To find the biaxial strain in the (0001) plane that brings the strain normal to the plane of Zn2AlGa3O8 (R-3m) to -0.5 % (within 0.1 %), a series of PBEsol calculations was run in VASP. Only the following settings can be checked: -1.5, -0.75, +0.75 and +1.5 %.

First, at -0.75 %: 0.5 %.

The value so far is too high. Since a crystal that is stretched in a plane usually gets thinner across it, the next run moves to +0.75 %, which gives -0.5 %.

That is within tolerance of the target, so the search stops here.